# Screening crystals of space group C2/m for a target band gap

Task: find which of 17 crystals of space group C2/m has a band gap of 1.89 eV, within 0.20 eV. Band gap calculated one candidate at a time with HSE06 in VASP. Geometry from a prior relaxation with PBEsol.

Known mean atomic mass for all candidates:

| candidate | mean atomic mass (u) |
|---|---|
| SnPb2TeS2 | 120.8 |
| Sc3Al2GaN6 | 28.5 |
| WMoO5 | 51.4 |
| TiMoN2O2 | 34.0 |
| Cr2CuO3 | 35.9 |
| YInCu2O4 | 49.4 |
| Pb7TeSe6 | 146.6 |
| Sc5InN6 | 35.3 |
| Cu3BiSe4 | 89.4 |
| Mg3ZnO4 | 25.3 |
| BiSbS3 | 85.4 |
| BaZr2O5 | 50.0 |
| TiRuBi2O6 | 66.3 |
| Sc2InN3 | 41.1 |
| HfSn3O8 | 55.2 |
| Li2CrCoO4 | 23.6 |
| Y2ScAlN4 | 38.2 |

For crystals of space group C2/m, earlier results give a trend: where the mean atomic mass is higher, the band gap is mostly smaller. The choice of candidates follows this.

Start with TiRuBi2O6: 0.00 eV.

Below target, so lower mean atomic mass next: Sc3Al2GaN6, mean atomic mass 28.5 u, gives 1.89 eV.

This is the crystal sought. Search closed.